A sequence of runs with PBEsol in VASP 6.6.1 is carried out to identify the pressure at which the density of CaTi2PbO6 (P4/mmm) equals 6.391 g/cm³ within 0.020 g/cm³. The settings considered here are restricted to 0, 2, 4 and 8 GPa.

At 0 GPa, a value of 6.222 g/cm³ is obtained. It is known that pressure raises the density. With the current value too low, the calculation was therefore repeated at 4 GPa, which yielded 6.349 g/cm³.

The last step went in the right direction but not far enough, so 8 GPa is tried next. It gives 6.468 g/cm³. The search therefore ends without a suitable setting. Although 6.391 g/cm³ is bracketed by the results for 4 GPa and 8 GPa, neither is close enough. 4 GPa comes nearest, giving 6.349 g/cm³. By linear interpolation, the target would be reached at about 5.4 GPa.